Calculations with AM05 in VASP 6.6.1, one candidate at a time, look for an elastic constant C44 of 31.84 GPa within 1.00 GPa among 9 crystals that contain sulfur. Each candidate's volume per atom is already known from earlier calculations:

```
candidate          volume per atom (Å³)
PbS (wurtzite)                     31.8
Cd2SeS (P-4m2)                     26.7
Hg2SeS (P-4m2)                     27.5
Zn2SeS (P-4m2)                     20.9
MgS (wurtzite)                     22.7
MgS (rock salt)                    17.4
ZnS (zinc blende)                  19.4
PbS (rock salt)                    26.0
Cd2PbSe2S (P-3m1)                  23.5
```

For crystals that contain sulfur, earlier results link a larger volume per atom mostly to a lower elastic constant C44. The choice of candidates follows this.

The first candidate, ZnS, gives 48.61 GPa.

Above the target, so a larger volume per atom is tried next. Cd2PbSe2S, at 23.5 Å³, gives 31.90 GPa.

Match found after two runs: this crystal meets 31.84 GPa within tolerance.